This memo tracks a search: for GeTe (R3m), what share of Ge replaced by Sb brings the lattice parameter a to 4.231 Å within 0.004 Å? Each run uses PET-OMat-S in UPET 0.3.1. We can run the calculations at 0, 6.25, 12.5 and 25 % and at no other settings.

Our first run is at 6.25 %. It comes out at 4.242 Å. Since the result is too high and a single run gives no direction, we add a run at 12.5 %, which gives 4.259 Å.

A straight line through the last two runs reaches the target at about 2.2 %. The nearest available setting is 0 %, which gives 4.223 Å. The search ends without a match. 0 % and 6.25 % are neighbouring settings whose results bracket 4.231 Å, yet both miss the tolerance. Best available: 0 %, with 4.223 Å. Interpolating linearly between them gives about 2.6 %.